Question: which of 12 crystals with the wurtzite structure has a lattice parameter c of 6.4695 Å, within 0.1000 Å? The lattice parameter c is calculated with MACE-MPA-0 in MACE, one candidate at a time. The following table gives the mean atomic mass, known beforehand, for every candidate.

| candidate | mean atomic mass (u) |
|---|---|
| GaN | 41.87 |
| CuCl | 49.50 |
| SiSn | 73.40 |
| CdTe | 120.00 |
| WN | 98.92 |
| AgTe | 117.73 |
| MgO | 20.15 |
| MgS | 28.18 |
| SnC | 65.36 |
| HgO | 108.29 |
| BP | 20.89 |
| MgSe | 51.64 |

In earlier results for crystals with the wurtzite structure, mean atomic mass and lattice parameter c mostly rise together, with a higher mean atomic mass corresponding to a larger lattice parameter c. Candidates are chosen accordingly. GaN is taken first. Result: 5.2505 Å. This is too low, so a crystal with a higher mean atomic mass is next: WN, with a mean atomic mass of 98.92 u. It gives 6.7704 Å. The value is above the target. The next candidate, SiSn, has a lower mean atomic mass (73.40 u) and gives 6.9606 Å. The result for SiSn moved away from the target, against the rule of thumb. The mean atomic mass is therefore not all that counts. The search continues. Since the result exceeds the target, the search turns to MgSe, whose mean atomic mass is lower, at 51.64 u. Its result is 6.8942 Å. Above target, so the next choice is CuCl, with a lower mean atomic mass of 49.50 u. It yields 6.3801 Å. This meets the target within the tolerance, and the search among the crystals ends here.